Share of S replaced by Se and the lattice parameter a of CaS (rock salt)

At which share of S replaced by Se does the lattice parameter a of CaS (rock salt) come to 5.81 Å, within 0.01 Å? The question is addressed by calculations with PET-OMAD-S, carried out in UPET. Because the runs were restricted to 0, 25, 50, 75 and 100 %, intermediate settings are not considered here.

The search begins at 0 %, where the result is 5.63 Å. Because the opening run at the extreme end of the range already produced a value below the target, the search could move in one direction only. At 25 % the result was 5.69 Å. From a straight line through the latest two points, the target is expected at about 75 %. The next run therefore uses 75 %, the closest available setting, and yields 5.81 Å. This lies within the tolerance, and the search ends.

In order of execution, the runs are summarized in the table below.

| share replaced (%) | a (Å) |
|---|---|
| 0 | 5.63 |
| 25 | 5.69 |
| 75 | 5.81 |